At which biaxial strain in the (100) plane does the mean nearest-neighbour distance of Si2GeO6 (C222) reach 1.6267 Å, within 0.0009 Å? We answer this with rigid-ion Morse calculations in LAMMPS 22 Jul 2025. Only the settings 0, +1.2, +2.4 and +3.6 % are available for runs.

The search begins at 0 %, with a result of 1.6151 Å. It is known that stretching a crystal usually moves its atoms apart. The value so far is too low, so the next run uses +1.2 %, with a result of 1.6209 Å.

A straight line through the last two runs reaches the target at about +2.4 %. The nearest available setting is +2.4 %, which gives 1.6263 Å. The result lies within the tolerance, and the target of 1.6267 Å is met after three runs.